The biaxial strain in the (100) plane at which the volume per atom of CsKIBr (P4mm) attains 46.42 Å³, within 0.10 Å³, was located by means of PBEsol calculations in VASP 6.6.1. Runs are available at -2, -1, 0, +1 and +2 % and at no other settings.

We began at 0 %, which yielded 46.65 Å³.
The value obtained so far was too high. Since stretching a crystal usually gives it more volume, the next run used −2 %, which gave 45.61 Å³.
Since the target falls between the values obtained at −2 % and 0 %, we chose −1 %, which lies between them, and obtained 46.12 Å³.
Although the target of 46.42 Å³ is bracketed by the results for −1 % and 0 %, two neighbouring settings, neither lies within the tolerance, so the search stops without a match. The closest result is 46.65 Å³, obtained with 0 %. Interpolating linearly, the target would be reached at roughly −0.4 %.